# Matching a target Debye temperature among crystals that contain zinc

Here we search 8 crystals that contain zinc for a Debye temperature of 322 K, to within 4 K. Each candidate is calculated in turn with PBEsol, using Quantum ESPRESSO.

Here is the mean atomic mass of every candidate, which is known beforehand.

```json
[
  {"candidate": "ZnPdF6", "structure": "R-3", "mean atomic mass (u)": 35.72},
  {"candidate": "Zn3SeS2", "structure": "I-4m2", "mean atomic mass (u)": 56.54},
  {"candidate": "CdZnS2", "structure": "P3m1", "mean atomic mass (u)": 60.48},
  {"candidate": "Zn4Te3Se", "structure": "Pmm2", "mean atomic mass (u)": 90.41},
  {"candidate": "ZnO", "structure": "P4_2/mnm", "mean atomic mass (u)": 40.69},
  {"candidate": "ZnCd2Te2Se", "structure": "P3m1", "mean atomic mass (u)": 104.06},
  {"candidate": "MgZn2Se2S", "structure": "I-4m2", "mean atomic mass (u)": 57.51},
  {"candidate": "Zn3BeSe4", "structure": "P-43m", "mean atomic mass (u)": 65.13}
]
```

Previous results for crystals that contain zinc point to a simple pattern. Where the mean atomic mass is higher, the Debye temperature is mostly lower, and the search follows that. The search opens with Zn4Te3Se, and the result is 235 K. Since the value falls short, we turn to Zn3SeS2, with a lower mean atomic mass of 56.54 u. The result is 323 K. This is the crystal we were looking for, found after two runs.